The question is at which strain along [1-100] under uniaxial stress the volume per atom of NaLiS2 (P6_3/mmc) reaches 18.89 Å³, within 0.01 Å³. We answer it with PET-OMAD-S calculations in UPET. The settings we can actually compute are -1.6, -0.8, 0, +0.8 and +1.6 %, and no others.

The first run, at 0 %, gives 19.02 Å³.

The value so far is too high. Since stretching a crystal usually gives it more volume, the next setting to try is −0.8 %, and it gives 18.96 Å³.

The linear estimate from the last two runs is about −1.73 %. The nearest setting we can use is −1.6 %: 18.89 Å³.

The result matches 18.89 Å³ within the tolerance, which ends the search after three runs.